**Which of the crystals of space group R3m that contain selenium has the wanted density**

Using PBEsol in the unnamed plane-wave code, I went through 11 crystals of space group R3m that contain selenium one at a time to find one with a density of 4.32 g/cm³, allowing 0.09 g/cm³. Here is the mean atomic mass for each candidate, which was known beforehand.

| candidate | mean atomic mass (u) |
|---|---|
| ScZnAsSe | 66.1 |
| Mg2Hg2TeSe3 | 101.8 |
| MnCoSeS | 56.2 |
| ZrSnSe3 | 89.4 |
| Cd2TeSe | 107.8 |
| Pb5TeSeS3 | 133.9 |
| MgMnSeS | 47.6 |
| MgZnTeSe | 74.1 |
| AlAgSeS | 61.5 |
| Zn3CdSeS3 | 60.5 |
| Al4CoAs4Se | 54.6 |

I relied on a trend seen in earlier results for crystals of space group R3m that contain selenium: a higher mean atomic mass mostly came with a higher density. My first pick was Cd2TeSe, with a result of 5.76 g/cm³. That was too high, so I took a crystal with a lower mean atomic mass next: MgZnTeSe, with a mean atomic mass of 74.1 u. It gave 4.50 g/cm³. A linear estimate from the previous two results put the target at a mean atomic mass near 69.3 u. Next was ScZnAsSe, whose mean atomic mass of 66.1 u was the closest left, and it came out at 4.38 g/cm³. With this crystal inside the tolerance, the search was complete after three runs.